# Locating a target band gap for Zr3HfO8 (I-42m) by scanning the pressure

This work finds, by PBEsol calculations with the unnamed code, the pressure for which the band gap of Zr3HfO8 (I-42m) equals 4.078 eV to within 0.006 eV. Within this study, simulations are restricted to 0, 3, 6 and 12 GPa.

At 0 GPa, the initial calculation yields 4.114 eV. Starting from the outermost setting produced a result that was too high. This leaves one side of the range, and 3 GPa is tried next, giving 4.094 eV.

From a straight line through the two latest results, the target lies near 5.4 GPa. We use 6 GPa, the closest setting, and obtain 4.065 eV. No setting meets the tolerance. The target of 4.078 eV lies between the results for the neighbouring settings 3 GPa and 6 GPa, yet neither is close enough. The closest is 6 GPa, with 4.065 eV. A straight line between the two results reaches the target at about 4.7 GPa.